For In2SbP (P-4m2), the share of In replaced by Al is sought that gives a band gap of 0.509 eV, with a tolerance of 0.030 eV. All runs use PBEsol in VASP 6.6.1. No setting other than 0, 50, 75 and 100 % can be used in the runs.

At 50 % the first result is 0.263 eV. With the result below the target and only one point available, a probe at 75 % follows and yields 0.425 eV.

Not far enough yet. The next setting, 100 %, lies further in the same direction and returns 0.521 eV. The value is within the tolerance, which ends the search after three runs.